A search among crystals of space group R3m for a chosen band gap

Among 10 crystals of space group R3m, we look for a band gap of 0.43 eV, within 0.07 eV. Calculations with BLYP in SIESTA test the candidates one after another. From earlier calculations, we already have the formation energy for each candidate:

<table>
<tr><th>candidate</th><th>formation energy (eV/atom)</th></tr>
<tr><td>Be4CdS5</td><td>-0.94</td></tr>
<tr><td>ScTaPd2Si2</td><td>-0.55</td></tr>
<tr><td>TiAl2Ag</td><td>-0.07</td></tr>
<tr><td>Hf4SeS7</td><td>-1.75</td></tr>
<tr><td>K2TaNbO6</td><td>-2.82</td></tr>
<tr><td>ScTaPd2Pb2</td><td>-0.27</td></tr>
<tr><td>ScTaPd2Ge2</td><td>-0.54</td></tr>
<tr><td>PbTiO3</td><td>-2.49</td></tr>
<tr><td>ScTaPd2Sn2</td><td>-0.48</td></tr>
<tr><td>ZnPbSeS</td><td>-0.71</td></tr>
</table>

The choice is guided by earlier results. In crystals of space group R3m, a higher formation energy mostly comes with a smaller band gap. The search begins with ScTaPd2Si2. It gives 0.66 eV. That is too high. So a crystal with a higher formation energy comes next: ScTaPd2Pb2, whose formation energy is -0.27 eV/atom. It gives 0.42 eV. It meets the tolerance. This crystal is the answer, found after two runs.